Among 10 crystals of space group Amm2, we search for one with a Young's modulus of 102.79 GPa, within 3.00 GPa. Candidates are calculated one at a time with r2SCAN in VASP.

Earlier calculations give the mean nearest-neighbour distance of each candidate, listed below.

| candidate | mean nearest-neighbour distance (Å) |
|---|---|
| Cd4TeSeS2 | 2.604 |
| Si5Sn3 | 2.474 |
| AlB3N4 | 1.601 |
| GaB3Sb4 | 2.333 |
| Ga4SbP3 | 2.395 |
| Si3Ge5 | 2.400 |
| HfPN3 | 1.723 |
| TiPN3 | 1.694 |
| Si7Ge | 2.359 |
| ZrPN3 | 1.730 |

For crystals of space group Amm2, earlier results show that a larger mean nearest-neighbour distance mostly goes with a lower Young's modulus, and the choice of candidates follows this.

1. Si3Ge5 comes first and gives 116.53 GPa.
2. The value is above the target. A candidate with a larger mean nearest-neighbour distance, Si5Sn3 at 2.474 Å, gives 107.20 GPa.
3. A straight line through the last two results puts the target at a mean nearest-neighbour distance of about 2.509 Å. Of those left, Cd4TeSeS2 comes nearest (2.604 Å) and gives 42.37 GPa.

After three runs, the search ends without a match. The results so far and the rule guiding the search place the wanted mean nearest-neighbour distance between 2.474 Å and 2.604 Å, and no untried candidate falls in that range. The closest result was that of Si5Sn3, at 107.20 GPa.